Finding the pressure that gives V3Ga (Pm-3n) a desired mean nearest-neighbour distance

This section seeks the pressure at which V3Ga (Pm-3n) attains a mean nearest-neighbour distance of 2.4582 Å, to within 0.0040 Å, using MACE-MPA-0 as implemented in MACE. Calculations are available only at 0, 4, 8 and 16 GPa, so the answer can be given only in terms of these settings.

The first setting tried is 8 GPa, which gives 2.4095 Å. The value obtained so far is too low, and since pressure usually brings the atoms closer together, the next run was placed at 0 GPa, which gave 2.4609 Å.

No further calculation is required, as this result already lies within the tolerance. Between the runs already made, the value of exactly 2.4582 Å would be reached at roughly 0.42 GPa, according to an interpolation.